Which biaxial strain in the (10-10) plane gives TaNbN2 (P-6m2) a density of 11.833 g/cm³, within 0.030 g/cm³? Runs with PBEsol in GPAW 26.7.0 settle it. Calculations are limited to the settings 0, +1.2, +2.4 and +3.6 %.

The first run, at 0 %, gives 12.028 g/cm³. The value so far is too high. Since stretching a crystal usually lowers its density, the next setting is +1.2 %, which gives 11.834 g/cm³. The result is close enough to 11.833 g/cm³, and the search ends here.